**Tuning the mean nearest-neighbour distance of MoN (NiAs type) by strain along [0001] under uniaxial stress**

We determine the strain along [0001] under uniaxial stress at which the mean nearest-neighbour distance of MoN (NiAs type) reaches 2.175 Å, within 0.001 Å, using PET-MAD-S 1.6 calculations in UPET. Calculations are available only at -2.4, -1.2, 0, +1.2 and +2.4 %.

The calculation at +2.4 %, the starting point, gives 2.188 Å. It is known that stretching a crystal usually moves its atoms apart. As the result was too high, the search moved to 0 % and obtained 2.175 Å. This value falls within the tolerance, and no further runs are needed.